Question: which of 8 crystals of space group Pmm2 reaches a minimum direct gap of 3.278 eV, within 0.080 eV? I answer it one calculation at a time, with PBEsol in Quantum ESPRESSO. Each candidate's volume per atom, taken from earlier calculations, is shown below.

\begin{tabular}{lr}
\hline
candidate & volume per atom (Å³) \\
\hline
Ca2TiSnO6 & 12.551 \\
AlGa3P4 & 20.176 \\
BaCaAsI & 46.233 \\
ScTi2TlS6 & 21.124 \\
Mg3AsP & 22.750 \\
Ca2ScNbO6 & 13.086 \\
TiGeSeO2 & 15.546 \\
MgCdTeSe & 30.348 \\
\hline
\end{tabular}

I rely on a trend seen in earlier results for crystals of space group Pmm2: a larger volume per atom usually means a smaller minimum direct gap. TiGeSeO2 comes first. It gives 0.573 eV. Below target. The next choice is Ca2TiSnO6, with a smaller volume per atom of 12.551 Å³, giving 3.282 eV. The search ends with Ca2TiSnO6: 3.282 eV.